Goal: a formation energy of −1.067 eV/atom, with a tolerance of 0.100 eV/atom. Candidates: 9 crystals of space group C2/m. Method: SevenNet-l3i5 in SevenNet, one crystal per run. Earlier calculations give the mean nearest-neighbour distance of each candidate:

<table>
<tr><th>candidate</th><th>mean nearest-neighbour distance (Å)</th></tr>
<tr><td>La4Y2O9</td><td>2.3391</td></tr>
<tr><td>Zr6As5C</td><td>2.5110</td></tr>
<tr><td>BaCa5</td><td>3.9689</td></tr>
<tr><td>SiGe4</td><td>2.4332</td></tr>
<tr><td>Mg5ZnSi2O10</td><td>1.8134</td></tr>
<tr><td>TiNb3O8</td><td>2.0286</td></tr>
<tr><td>Bi4AsBrO4</td><td>2.4229</td></tr>
<tr><td>HfCdO3</td><td>2.0785</td></tr>
<tr><td>SiGePb2O8</td><td>1.8841</td></tr>
</table>

For crystals of space group C2/m, a larger mean nearest-neighbour distance has mostly come with a higher formation energy in earlier results, and the choice uses this.

1. To begin, La4Y2O9 was calculated. It gives −3.444 eV/atom.
2. To bring the value up, the next candidate has a larger mean nearest-neighbour distance: BaCa5 (3.9689 Å). It returns 0.011 eV/atom.
3. Too high. A crystal with a smaller mean nearest-neighbour distance comes next: Zr6As5C, at 2.5110 Å. It gives −1.073 eV/atom.

With this result, the crystal sought is identified.